We look for a crystal among 9 crystals that contain manganese with a Fermi velocity of 2.38 ×10⁵ m/s. A deviation of up to 0.10 ×10⁵ m/s is accepted. Each candidate is calculated separately with VASP 6.6.1 at the LDA level. For each candidate, the mean nearest-neighbour distance is known from earlier calculations. The table lists these values.

```
candidate,mean nearest-neighbour distance (Å)
MnSiSb2 (P3m1),2.56
HfMnN2 (P3m1),1.90
MnBi (NiAs type),2.75
MnNi2Cu (Cmmm),2.45
MnNi (P4/mmm),2.45
MnCo2Ge (Heusler),2.43
MnAgPtPb (F-43m),2.81
VMn (CsCl type),2.44
MnAgPtSn (F-43m),2.76
```

Among crystals that contain manganese, a larger mean nearest-neighbour distance mostly goes with a higher Fermi velocity. This comes from earlier results. It helps us pick the next candidate.

For MnBi, the first candidate, we get 3.17 ×10⁵ m/s. The result is above the target. The next candidate should have a smaller mean nearest-neighbour distance. We take MnNi2Cu, whose mean nearest-neighbour distance is 2.45 Å, and get 2.57 ×10⁵ m/s. A straight line through the last two results puts the target at a mean nearest-neighbour distance of about 2.36 Å. Of the remaining candidates, MnCo2Ge comes nearest (2.43 Å). It gives 4.23 ×10⁵ m/s. MnCo2Ge went the wrong way. The mean nearest-neighbour distance alone does not decide the outcome. Since the value is too high, we look for a smaller mean nearest-neighbour distance. HfMnN2 has 1.90 Å. It gives 2.37 ×10⁵ m/s. HfMnN2 meets the target with 2.37 ×10⁵ m/s. The search took four runs.